Using PySCF 2.15.1 with WC, I determine at which biaxial strain in the (001) plane the minimum direct gap of RbHgF3 (cubic perovskite) is 2.30 eV, to within 0.02 eV. The crystal structures were relaxed beforehand with PBE. My calculations are restricted to the settings 0, +1, +2 and +3 %, so I cannot evaluate any value in between.

I start at 0 %. The result is 2.53 eV.

I began at the extreme setting of the range. That result was above the target, which leaves only the settings on one side. With +1 % I get 2.42 eV.

The linear estimate from the last two runs is about +2.1 %. The closest setting is +2 %. It gives 2.31 eV.

This is within the tolerance, so I stop here.